Using LAMMPS at the EAM level, I search for the strain along [001] under uniaxial stress that brings the transverse strain of W7Mo (P-4m2) to −0.16 %, with a tolerance of 0.04 %. I could only run calculations at -1.6, -0.8, +0.8 and +1.6 %, so the answer is restricted to these settings.

At −0.8 %, the first calculation yields 0.18 %. At this point my result was too high. It is known that a crystal that is stretched in one direction usually shrinks across it, so the next setting I chose was +1.6 %, and it yielded −0.35 %. A straight line through the last two runs reaches the target at about +0.74 %. The nearest available setting is +0.8 %, which gives −0.18 %. This matches the target of −0.16 % within the tolerance, so I stopped the search after three runs.